## Adjusting the biaxial strain in the (001) plane to set the density of NiSi (Pnma)

Calculations at the PET-OMAD-S level in UPET were used to locate the biaxial strain in the (001) plane at which NiSi (Pnma) attains a density of 6.041 g/cm³, to within 0.010 g/cm³. Runs can be carried out only at -2, -1, 0, +1 and +2 %, with no intermediate settings.

Starting at 0 %, we obtain 6.093 g/cm³.

With the current value too high, the choice of the next setting follows from the fact that stretching a crystal usually lowers its density. Accordingly, +1 % is calculated next and yields 6.044 g/cm³.

The result lies close enough to 6.041 g/cm³ to fall within the tolerance, and no further runs are needed.